### A crystal with the chosen density of states near the Fermi level among crystals of space group Pmn2_1

Goal: a density of states near the Fermi level of 0.536 states/eV per atom, within 0.009 states/eV per atom, among 14 crystals of space group Pmn2_1. The density of states near the Fermi level comes from PBE calculations in FLEUR, one candidate at a time. The structures used here come from earlier relaxations with PBEsol. For all candidates the mean atomic mass is known in advance:

| candidate | mean atomic mass (u) |
|---|---|
| NiPdB2 | 47 |
| CoNiSiGe | 55 |
| NiPdSn2 | 101 |
| TiAl2Cu | 41 |
| CoNiSi2 | 43 |
| CoPdSiGe | 67 |
| NiPdSi2 | 55 |
| Zr2SiGe | 71 |
| GaNi2Sb | 77 |
| CuAgPdSn | 99 |
| ZrTiN | 51 |
| NiPtSi2 | 77 |
| ZrPdSi2 | 63 |
| TiPtSi2 | 75 |

Earlier results for crystals of space group Pmn2_1 show that those with a higher mean atomic mass mostly have a lower density of states near the Fermi level. This guides the choice of the next candidate. The calculation for NiPtSi2, the first candidate, gives 0.280 states/eV per atom. The value falls short, so I move to TiAl2Cu, where the mean atomic mass is lower (41 u). It gives 0.534 states/eV per atom. So this is the crystal that fits the target of 0.536 states/eV per atom. The search ends after two runs.